The question here is which pressure brings the band gap of NbAlO4 (P-4m2) to 2.96 eV, with a tolerance of 0.01 eV. The runs were done with mBJ in VASP 6.6.1. All calculations start from structures relaxed with PBE. We can run the calculations at 0, 2, 4, 6 and 8 GPa, and at no other settings.

Our first run is at 0 GPa. It yields 2.88 eV. Starting from an extreme setting gave a value that is too low. That leaves settings on one side only, and the next run, with 4 GPa, gives 2.95 eV. This result is close enough to 2.96 eV, so we stop here.